For PdSe2 (P2_1/c), the volume per atom should come to 22.10 Å³, within 0.05 Å³. Calculations with rVV10 in the unnamed code determine the biaxial strain in the (010) plane needed. Calculations are available only at the following settings: -3, -2, -1 and 0 %.

At 0 %, the result is 22.78 Å³. The value so far is too high. Since stretching a crystal usually gives it more volume, the next run moves to −1 %, which gives 22.43 Å³.

The linear estimate from the last two runs is about −1.9 %. We take −2 %, the nearest setting available, and obtain 22.09 Å³. Here the result meets the tolerance, and the search ends.

All runs from this section are collected in the following table in the order they were carried out.

| strain (%) | volume per atom (Å³) |
|---|---|
| 0 | 22.78 |
| −1 | 22.43 |
| −2 | 22.09 |